**The strain along a shortest lattice vector under uniaxial stress at which W2SeS3 (single layer) reaches a target mean nearest-neighbour distance**

Calculations with vdW-DF-cx in VASP were used to find the strain along a shortest lattice vector under uniaxial stress at which W2SeS3 (single layer) has a mean nearest-neighbour distance of 2.4188 Å, within 0.0010 Å. No setting other than 0, +1, +2 and +4 % is accessible to the calculations.

The initial run at 0 % resulted in 2.4264 Å. The search began at an extreme setting. That run gave a value above the target. All remaining candidates therefore lie on one side. The next run, at +2 %, gives 2.4224 Å.

A linear estimate from the last two runs places the target near +3.8 %. We used the nearest available setting, +4 %, and obtained 2.4168 Å. The search ends without a suitable setting. The neighbouring settings +2 % and +4 % bracket the target of 2.4188 Å. Both results lie outside the tolerance. The nearer result is 2.4168 Å, obtained at +4 %. Linear interpolation places the target at about +3.3 %.

The table that follows reports each run in the order of calculation.

```
strain (%)  mean nearest-neighbour distance (Å)
0                                        2.4264
2                                        2.4224
4                                        2.4168
```